Among 8 films that contain indium, we seek one with an ionisation energy of 5.9 eV within 0.1 eV. The ionisation energy is calculated for one candidate at a time with PBE+D3(BJ) in VASP. The crystal structures were relaxed beforehand with PBE. Previously calculated values of the band gap are available for all candidates and are reported in the table that follows.

```
candidate,crystal structure,film,band gap (eV)
In5AsP4(100),Imm2,8.5 Å,1.1
Ga4InAs5(100),Imm2,8.3 Å,1.0
Al2InP2N(010),–,"12 Å, N at the surface",0.5
InAgSe2(110),I-42d,4.4 Å,1.8
Al2GaInP4(010),Cm,9.9 Å,1.1
In3AsP2(100),I-4m2,8.5 Å,1.0
ZnIn2Se4(101),I-42m,10.5 Å,1.0
LiInO2(001),I4_1/amd,7.1 Å,0.9
```

As earlier results for films that contain indium show, candidates whose band gap is larger usually have an ionisation energy that is higher as well. The search is steered by this trend. The first candidate is In3AsP2(100), with a calculated ionisation energy of 5.1 eV. This result is too low, so a crystal with a larger band gap is chosen next: InAgSe2(110), with a band gap of 1.8 eV. It gives 5.9 eV. With this result, the desired crystal has been found after two runs in total.